Here the search runs over 8 crystals of space group I4/m: the aim is a net spin moment per atom of 0.35 μB, within 0.01 μB, and each candidate is calculated on its own with LAK in VASP 6.6.1. The crystal structures had already been relaxed with r2SCAN before these calculations were made. Earlier calculations already give the density of states near the Fermi level of each candidate, as the table below shows.

| candidate | DOS within 0.2 eV of the Fermi level (states/eV per atom) |
|---|---|
| Sr2MgReO6 | 0.3 |
| Zr4CrN5 | 0.3 |
| Sr2ZrRuO6 | 0.3 |
| Ti4CrN5 | 0.4 |
| Hf4CrN5 | 0.3 |
| Sr2HfRuO6 | 0.3 |
| Ag4Mo | 0.4 |
| V4CrN5 | 0.6 |

For crystals of space group I4/m, past results indicate that the density of states near the Fermi level and the net spin moment per atom tend to rise together. A higher density of states near the Fermi level therefore points to a larger net spin moment per atom, which informs the next choice.

For Ti4CrN5, the first crystal calculated, the net spin moment per atom is 0.24 μB.

Since the value is below the target, a crystal with a higher density of states near the Fermi level comes next. V4CrN5, whose density of states near the Fermi level is 0.6 states/eV per atom, yields 0.36 μB.

This crystal is the one the search set out to find.